Using HSE06 in the unnamed code, we searched for the share of S replaced by Se at which AgCSN (Pnnm) has a maximum gap near the Fermi level of 3.396 eV, within 0.007 eV. Only 0, 6.25, 12.5 and 25 % are available as settings for the runs.

We started at 12.5 %. This gives 3.336 eV. Since the result is too low, we tried 25 % to see the trend. It gives 3.213 eV.

A straight line through the last two runs reaches the target at about 6.4 %. The nearest available setting is 6.25 %, which gives 3.379 eV. The value moved toward the target but did not reach it. The next run, at 0 %, gives 3.415 eV. 0 % and 6.25 % are adjacent settings, and the target of 3.396 eV falls between their results. Neither result lies within the tolerance. The search therefore ends without a match. The nearest result is 3.379 eV, from 6.25 %. By linear interpolation, the target would be reached near 3.3 %.

Each run from the steps above is given in the table below, in the order performed.

```
share replaced (%)  max. gap near the Fermi level (eV)
12.5                                             3.336
25                                               3.213
6.25                                             3.379
0                                                3.415
```